# A search of crystals that contain hafnium for a chosen maximum zone-centre phonon frequency without LO shift

A maximum zone-centre phonon frequency without LO shift of 474.7 cm⁻¹, within 10.0 cm⁻¹, is sought among 12 crystals that contain hafnium. The maximum zone-centre phonon frequency without LO shift of each candidate is obtained separately from a MACE-MPA-0 calculation in MACE.

The candidates are listed below together with their known mean atomic mass.

| candidate | structure | mean atomic mass (u) |
|---|---|---|
| Hf2Nb2MoC5 | R-3m | 69.9 |
| Zr4HfTiN6 | Pm | 56.3 |
| HfAu4S4 | I-42m | 121.6 |
| Ba2HfSi2O8 | P4bm | 49.0 |
| Hf2Ge3SnO9 | P3m1 | 55.8 |
| Zr2HfSnO8 | I-42m | 50.6 |
| Hf4TiC5 | Immm | 82.2 |
| BaSrHfRuO6 | F-43m | 60.1 |
| ZrHf2NbO8 | P-42m | 55.8 |
| HfSnPb2O6 | I4/m | 80.8 |
| Ba4HfNb2SnO12 | P4/mmm | 61.2 |
| HfW2MoN4 | P-3m1 | 87.3 |

Among crystals that contain hafnium, a higher mean atomic mass has generally gone together with a lower maximum zone-centre phonon frequency without LO shift in earlier results, which helps to decide which candidate to try.

Starting with Hf4TiC5, the calculation gives 661.9 cm⁻¹. That is too high, so a crystal with a higher mean atomic mass is chosen next: HfAu4S4, whose mean atomic mass is 121.6 u. It gives 297.8 cm⁻¹. As the result is too low, the search moves to a lower mean atomic mass and takes HfW2MoN4 (87.3 u), which comes out at 576.9 cm⁻¹. The search ends here without a match. Taken together, the results so far and the rule that guided the search place the mean atomic mass of the wanted crystal between 87.3 u and 121.6 u, yet none of the untried candidates falls in that range. The closest value found was that of HfW2MoN4, at 576.9 cm⁻¹.